Which of 10 crystals that contain germanium has an effective hole mass of 2.42 mₑ, within 0.08 mₑ? We calculate the effective hole mass with PBEsol in the unnamed plane-wave code, one candidate at a time.

The table lists the minimum direct gap of every candidate, taken from earlier calculations.

| candidate | minimum direct gap (eV) |
|---|---|
| Zn3Si2GeP6 (C2) | 0.63 |
| Al2GeO4F2 (Pnma) | 4.23 |
| Hf4SiGeSn2O16 (P-4m2) | 3.28 |
| SiGe (P2_1/m) | 0.54 |
| Ti2GeSnO8 (Pmmm) | 1.37 |
| SiGeO4 (Cmmm) | 3.05 |
| Ge3Se4O2 (P1) | 1.50 |
| Si3GeO8 (C2) | 4.76 |
| ZrSi3Ge2N8 (Pm) | 2.54 |
| CsGeBr3 (R3m) | 0.47 |

The choice follows a trend seen in earlier results for crystals that contain germanium. Those with a larger minimum direct gap mostly have a larger effective hole mass.

We start with Hf4SiGeSn2O16. Its effective hole mass comes out as 1.51 mₑ. The value is too low. Next comes Si3GeO8, with a larger minimum direct gap of 4.76 eV, and it gives 2.41 mₑ. This crystal is the one the search looks for, and the search ends after two runs.